Which of 11 crystals with the Heusler structure that contain germanium has a minimum optical phonon frequency of 127.7 cm⁻¹, within 3.0 cm⁻¹? We calculate the minimum optical phonon frequency for one candidate at a time, with PBEsol in Quantum ESPRESSO 7.5. Earlier calculations have already provided the mean nearest-neighbour distance of every candidate:

```
candidate  mean nearest-neighbour distance (Å)
LiAg2Ge                                 2.7284
LiCu2Ge                                 2.5093
LiNi2Ge                                 2.4236
LiPd2Ge                                 2.5924
Ni2AgGe                                 2.5458
MnRh2Ge                                 2.5961
PtWGe2                                  2.6833
Co2NiGe                                 2.4211
Ru2SiGe                                 2.5581
IrWGe2                                  2.6560
Ir2SiGe                                 2.6150
```

In earlier results for crystals with the Heusler structure that contain germanium, the minimum optical phonon frequency is mostly lower where the mean nearest-neighbour distance is larger. This is used to pick candidates.

The first calculation, for LiAg2Ge, gives 96.4 cm⁻¹. This is too low, so next is a crystal with a smaller mean nearest-neighbour distance: IrWGe2, with 2.6560 Å. It gives 117.2 cm⁻¹. A straight line through the last two results puts the target at a mean nearest-neighbour distance of about 2.6195 Å. Of the remaining candidates, Ir2SiGe comes nearest (2.6150 Å) and gives 72.2 cm⁻¹. With Ir2SiGe, the value moved away from the target despite the guide, so mean nearest-neighbour distance does not account for everything. Further candidates follow. Since the value is too low, we pick LiCu2Ge, whose mean nearest-neighbour distance is smaller at 2.5093 Å. The result is 129.5 cm⁻¹. This is the crystal that was looked for, and the search ends.